The target is a density of 6.19 g/cm³ for La2Zr2O7 (Fd-3m), with a tolerance of 0.01 g/cm³. The setting varied is strain along [110] under uniaxial stress, and each point is calculated with PBEsol in VASP. Calculations are available only at -3, -2, -1 and 0 %.

A first calculation at −3 % returns 6.22 g/cm³. The current value is too high. It is known that stretching a crystal usually lowers its density. Accordingly, −2 % comes next and yields 6.19 g/cm³. With the result this close to 6.19 g/cm³, within the tolerance, no further runs are needed. The search took two runs.